## Which of the films with (100) faces has the wanted minimum direct gap?

Here the question is which of 16 films with (100) faces reaches a minimum direct gap of 3.482 eV, within 0.100 eV. The candidates are calculated with PBE in VASP 6.6.1, one at a time. For each candidate, the mean nearest-neighbour distance is known from earlier calculations:

```
candidate         crystal structure                     film  mean nearest-neighbour distance (Å)
AlGa3BP5(100)                     –    9 Å, B at the surface                                 2.19
ZrO2(100)                  P4_2/nmc                    3.6 Å                                 2.00
GaAlN2(100)                  Pmn2_1                    4.8 Å                                 1.85
CsClO3(100)                  Pmn2_1                    9.8 Å                                 1.84
CdSb2(100)                   Pna2_1                   17.0 Å                                 2.83
NaLaTi2O6(100)                I-42m                    5.5 Å                                 1.96
ZnO(100)                   P4_2/mnm                    5.6 Å                                 1.89
AlB2N3(100)                    Imm2                    5.5 Å                                 1.56
CdHg4Te5(100)                 I-4m2                    9.4 Å                                 2.81
ZnHg4Te5(100)                 I-4m2                    4.6 Å                                 2.74
ScGaO3(100)                    C2/m                    6.3 Å                                 1.90
Al3Ga2Sb4As(100)               Imm2                    8.7 Å                                 2.62
HfSiO4(100)                   I-4m2                    7.5 Å                                 1.81
Pb5SeS4(100)                   C2/m                    6.2 Å                                 2.75
Al2O3(100)                        –  12 Å, Al at the surface                                 1.80
Ga4InP5(100)                   Imm2                    7.9 Å                                 2.38
```

In earlier results for films with (100) faces, the mean nearest-neighbour distance and the minimum direct gap have mostly moved in opposite directions, so that a larger mean nearest-neighbour distance usually means a smaller minimum direct gap. We follow this pattern when choosing the next candidate.

For the first candidate, Ga4InP5(100), the minimum direct gap is 1.322 eV. Below the target: a smaller mean nearest-neighbour distance is needed, and Al2O3(100), at 1.80 Å, gives 4.392 eV. A linear estimate from the two most recent results suggests a mean nearest-neighbour distance of roughly 1.97 Å. The closest candidate left is NaLaTi2O6(100), at 1.96 Å, which yields 3.149 eV. A straight line through the last two results puts the target at a mean nearest-neighbour distance of about 1.92 Å. Of the remaining candidates, ScGaO3(100) comes nearest, with 1.90 Å, and gives 3.528 eV. With this result the search ends: this crystal is the one that was looked for.